### Finding the strain along [110] under uniaxial stress that gives SrSnO3 (I4/mcm) the mean nearest-neighbour distance we want

At which strain along [110] under uniaxial stress does SrSnO3 (I4/mcm) reach a mean nearest-neighbour distance of 2.144 Å, within 0.001 Å? I worked this out with r2SCAN calculations in VASP. Only -3.6, -2.4, -1.2 and 0 % are available as settings for these runs.

Starting at 0 %, the calculation gave 2.165 Å. With the current value too high, and given that stretching a crystal usually moves its atoms apart, the sensible next step was -2.4 %. It produced 2.151 Å. From a linear estimate through the last two runs, the target should be at about -3.6 %. At -3.6 %, the nearest available setting, the result was 2.144 Å. This lands close enough to the target of 2.144 Å, and the search ended after three runs.